### In2NiAg (P3m1): lattice parameter a as a function of pressure

The question is at which pressure the lattice parameter a of In2NiAg (P3m1) reaches 2.980 Å, within 0.009 Å. Calculations with PET-OMAD-S in UPET answer it. The permitted settings are 0, 4, 8, 12 and 16 GPa. Runs at other settings are not possible.

A first calculation at 16 GPa yields 2.952 Å. The result up to now is too low. The relevant fact is that pressure usually shortens the lattice parameters. This points toward 8 GPa. At 8 GPa the value is 3.023 Å. A linear estimate from the last two runs puts the target near 12.8 GPa. The run is made at 12 GPa, the closest setting. The result is 2.985 Å. The tolerance is met. The search is complete after three runs.